Selecting from crystals that contain selenium by minimum direct gap

Among 11 crystals that contain selenium, a crystal with a minimum direct gap of 0.86 eV, within 0.10 eV, is sought. The candidates are calculated individually with LAK in VASP. The table below gives the known mean atomic mass for every candidate.

```
candidate   structure  mean atomic mass (u)
MgSe        rock salt                 51.64
PbSe        rock salt                143.09
Zn2Hg2SeS3       P3m1                 88.39
Sr3SeO2         P-3m1                 62.30
Zn2SeS          P-4m2                 60.45
MgCdSeS          Pmm2                 61.94
ZnBiAsSe          R3m                107.06
CdSe         wurtzite                 95.69
Mg5Te3Se2       I-4m2                 66.23
NaCuSe         P4/nmm                 55.17
Y2SeO2          P-3m1                 57.76
```

Previous calculations on crystals that contain selenium show that a smaller minimum direct gap is mostly found together with a higher mean atomic mass. The next candidate is chosen with this in mind.

The first result, for ZnBiAsSe, is 0.69 eV. The value lies below the target. Moving to a lower mean atomic mass, the next choice is Zn2Hg2SeS3 (mean atomic mass: 88.39 u), with the result 0.75 eV. A straight line through the last two results puts the target at a mean atomic mass of about 54.16 u. Of the remaining candidates, NaCuSe comes closest (55.17 u), and it gives 0.87 eV. With this result inside the tolerance, the crystal is identified and the search stops.